Searching crystals of the CsCl type that contain magnesium for a chosen maximum zone-centre phonon frequency without LO shift

The task is to find which of 11 crystals of the CsCl type that contain magnesium comes to a maximum zone-centre phonon frequency without LO shift of 230 cm⁻¹, allowing 4 cm⁻¹. The candidates are calculated with PBEsol in GPAW, one at a time. The table below lists the mean nearest-neighbour distance of each candidate, taken from earlier calculations.

| candidate | mean nearest-neighbour distance (Å) |
|---|---|
| MgCu | 2.70 |
| MgIn | 3.08 |
| SrMg | 3.58 |
| YMg | 3.25 |
| LiMg | 2.96 |
| MgPd | 2.72 |
| MgMn | 2.76 |
| CeMg | 3.25 |
| LaMg | 3.38 |
| MgAg | 2.84 |
| MgAu | 2.82 |

Among crystals of the CsCl type that contain magnesium, the maximum zone-centre phonon frequency without LO shift has mostly been found to decrease as the mean nearest-neighbour distance becomes larger in earlier results, so this helped decide which candidate to try next.

LiMg is calculated first, with a result of 325 cm⁻¹.

The value is too high. The next choice is therefore SrMg, which has a larger mean nearest-neighbour distance of 3.58 Å, and its result is 171 cm⁻¹.

A straight line through the two latest results points to a mean nearest-neighbour distance near 3.34 Å. The remaining candidate closest to this is LaMg (3.38 Å). The calculation yields 204 cm⁻¹.

The value is too low. The next choice is therefore YMg, which has a smaller mean nearest-neighbour distance of 3.25 Å, and its result is 229 cm⁻¹.

The result is within the tolerance, which means this crystal is the answer, found after four runs.